This memo records a search for the biaxial strain in the (001) plane at which CsSnI2Br (P4/mmm) reaches a volume per atom of 42.2 Å³, give or take 0.1 Å³. All runs use LDA in GPAW 26.7.0. For this check, calculations are possible at 0, +0.8, +1.6 and +2.4 % only, and I cannot add intermediate settings.

At 0 % the result is 41.6 Å³. The value so far is too low. Since stretching a crystal usually gives it more volume, I moved to +0.8 %, which gave 42.2 Å³. The run at +0.8 % gives 42.2 Å³ and meets the target. In total I needed two runs.